To find the biaxial strain in the (0001) plane at which LaAlO3 (R-3c) has a static permittivity of 26.3, within 0.1, a series of PBEsol calculations was run in the unnamed code. Runs can be performed at -4.5, -3, -1.5 and 0 %, and at no settings in between.

Starting from -4.5 %, the first result is 25.7. The opening run sat at one end of the available settings, and the value it produced was too low. The remaining candidates all lie on one side, so -1.5 % comes next. Its result is 26.3. This is within the tolerance of the target, so the search ends here.